We searched for the biaxial strain in the (10-10) plane that gave Si5Ge7 (P3m1) a density of 4.17 g/cm³, within 0.02 g/cm³. The calculations used r2SCAN in VASP 6.6.1. The answer had to come from runs at -3, -1.5, 0, +1.5 and +3 %. Those were the only settings allowed.

The first run was at +1.5 %. It gave 4.07 g/cm³. So far the result was too low. It is known that stretching a crystal usually lowers its density. That pointed to 0 % as the next setting. The run gave 4.17 g/cm³. The target was 4.17 g/cm³, and this result fell within the tolerance. The search ended.